Screening films with (110) faces for a target surface energy

Which of 10 films with (110) faces has a surface energy of 1.370 J/m², within 0.040 J/m²? The surface energy is calculated with LDA in SIESTA, one candidate at a time. We begin from earlier calculations, which give the following mean nearest-neighbour distance for the candidates.

| candidate | crystal structure | film | mean nearest-neighbour distance (Å) |
|---|---|---|---|
| HfTaC2(110) | P4/mmm | 9.0 Å | 2.1733 |
| SrSe(110) | rock salt | 19.7 Å | 3.0232 |
| MgZnO2(110) | P4/mmm | 10.6 Å | 2.0876 |
| AlPt(110) | CsCl type | 8.7 Å | 2.5594 |
| SnO2(110) | rutile | 10.1 Å | 2.0317 |
| TiN(110) | rock salt | 10.4 Å | 2.0343 |
| Li2InPd(110) | F-43m | 8.9 Å | 2.6419 |
| In(110) | bcc | 7.9 Å | 3.1799 |
| MgAu(110) | CsCl type | 9.2 Å | 2.7555 |
| AlNi(110) | CsCl type | 12.1 Å | 2.4204 |

Earlier results for films with (110) faces show that those with a larger mean nearest-neighbour distance mostly have a lower surface energy. This guides the choice.

The first candidate is Li2InPd(110), with a surface energy of 1.156 J/m².

The result is below the target. We therefore turn to a crystal with a smaller mean nearest-neighbour distance, namely AlPt(110) (2.5594 Å), and obtain 1.379 J/m².

No further crystals need to be checked, since this one is within the tolerance of the target.